We are looking for a crystal with a bulk modulus of 226 GPa, within 8 GPa, among 13 crystals that contain carbon. The bulk modulus of each candidate is calculated with PBEsol in the unnamed code, one by one. Previous calculations provide a starting point: the formation energy of each candidate, shown here.

```
candidate          formation energy (eV/atom)
TiAl2W3C2 (P-6m2)                      -0.265
VMoC (I-4m2)                           -0.260
VWC (Pmn2_1)                           -0.384
MnFeC2O6 (R32)                         -1.326
Si6GeSn2C3 (P1)                         0.373
ThGa2C (R-3m)                           0.125
Ta3MoC2 (P3m1)                         -0.547
Zn2CdC3N6 (C2/m)                        0.009
SiSn5C6 (P31m)                          0.602
MgTi4InC2 (P-6m2)                      -0.635
Nb2Cr2CN (P4mm)                        -0.637
TiTaNb2C4 (I-4m2)                      -0.754
Hf2TiCN2 (P3m1)                        -1.597
```

Among crystals that contain carbon, a higher formation energy has mostly gone together with a lower bulk modulus in earlier results. That helps decide which candidate to try.

1. We start with Nb2Cr2CN, which comes out at 298 GPa.
2. That is too high, so the next pick has a higher formation energy: VMoC, at -0.260 eV/atom. It gives 231 GPa.

This is the crystal we were looking for.